Films with (110) faces: screening by electron affinity

Among 8 films with (110) faces, one with an electron affinity of 3.60 eV within 0.04 eV is sought. BLYP calculations in SIESTA treat one candidate at a time. The crystal structures were relaxed beforehand with PBE. Earlier calculations provide the band gap for all candidates, as shown here.

```
candidate      crystal structure                    film  band gap (eV)
Pb6SeS5(110)                P2/m                  11.1 Å          0.902
In2AsP(110)                    –  8 Å, As at the surface          1.088
InP(110)                       –   8 Å, P at the surface          1.251
SiO2(110)                 C222_1                   4.4 Å          5.633
Lu2Si2O7(110)               C2/m                   5.3 Å          3.472
In2SbP(110)                    –  8 Å, Sb at the surface          0.670
In2PN(110)                     –   8 Å, N at the surface          0.214
Cs3K2Cl5(110)             P4/mmm                   8.6 Å          4.509
```

The candidates are films with (110) faces. Earlier results for films with (110) faces indicate that a larger band gap mostly comes with a smaller electron affinity, and this guides which candidate is tried.

First candidate: In2AsP(110), giving 3.53 eV. Below target, so a smaller band gap is needed. Pb6SeS5(110), at 0.902 eV, gives 3.59 eV. This crystal is the one sought, and the search ends after two runs.